Among 15 crystals that contain nitrogen, the task is to find one with a transverse speed of sound of 4.30 km/s, within 0.07 km/s. The transverse speed of sound is calculated with PBEsol in the unnamed code, one candidate at a time. Previous calculations provide the volume per atom for all candidates, summarised here.

```
candidate   structure  volume per atom (Å³)
Ta2WN3          P-62m                 11.06
AlGa2AsN2        Imm2                 14.20
GaIn3N4           R3m                 14.46
HoY3N4          Pm-3m                 14.20
YScAlGaN4          Pm                 13.13
Ge5SnN8          R-3m                 10.51
Sc3GaIn2N6       C2/m                 11.34
AlGa5N6            R3                 11.22
Ta4NbN5         P-6m2                 10.64
TiAlN2          P-4m2                 11.26
Hf3VN4          Pm-3m                 10.90
ScHfN2           R-3m                 11.25
Sc3AgN          Pm-3m                 16.81
ZrHfRuN3         P3m1                 10.78
ZrTi2NbN4         R3m                 10.22
```

The selection is guided by a trend seen in earlier results for crystals that contain nitrogen: a larger volume per atom mostly comes with a lower transverse speed of sound. First, GaIn3N4 is calculated, giving 2.93 km/s. The result is below the target. We therefore move to a crystal with a smaller volume per atom, namely Ta4NbN5 (10.64 Å³), which gives 4.28 km/s. With this result, the search for a crystal near 4.30 km/s is complete.